**WP2 (C2/m): setting the mean nearest-neighbour distance by changing the thickness of a film with (100) faces**

At which thickness of a film with (100) faces does the mean nearest-neighbour distance of WP2 (C2/m) reach 2.3975 Å, within 0.0010 Å? Calculations with PBEsol in VASP 6.6.1 answer this. Only the values 3.7, 7.4, 11.1 and 14.8 Å can be sampled in the calculations.

At 3.7 Å, the first run gives 2.4210 Å. Run one used the outermost setting, and the value came out too high. The remaining settings are all on one side. The search moved to 11.1 Å. This run gave 2.4024 Å. The value moved toward the target but did not reach it. The next run goes further, to 14.8 Å. It gives 2.3972 Å. The value is within the tolerance. No further runs are needed. The search took three runs.

Below is the full list of runs, in the order in which they were made.

```
thickness (Å)  mean nearest-neighbour distance (Å)
3.7                                         2.4210
11.1                                        2.4024
14.8                                        2.3972
```